Which share of In replaced by Ga puts the band gap of AlIn4As3P2 (Cm) where we want it

At what share of In replaced by Ga does AlIn4As3P2 (Cm) reach a band gap of 0.389 eV, to within 0.040 eV? Calculations with LDA in GPAW can settle this. Before these calculations, the structures had been relaxed with a different method, r2SCAN. Only the following settings are available for the runs: 25, 50, 75 and 100 %.

The first run, at 75 %, gives 0.752 eV.

Too high, but a single run doesn't show the trend. A second run at 100 % gives 1.056 eV.

A linear estimate from the last two runs says about 45 %. So the next run is at 50 %, the nearest available, giving 0.415 eV.

The result is within the tolerance around the target, which ends the search after three runs.

Below is a summary of every calculation mentioned above, listed in the order it was done.

| share replaced (%) | band gap (eV) |
|---|---|
| 75 | 0.752 |
| 100 | 1.056 |
| 50 | 0.415 |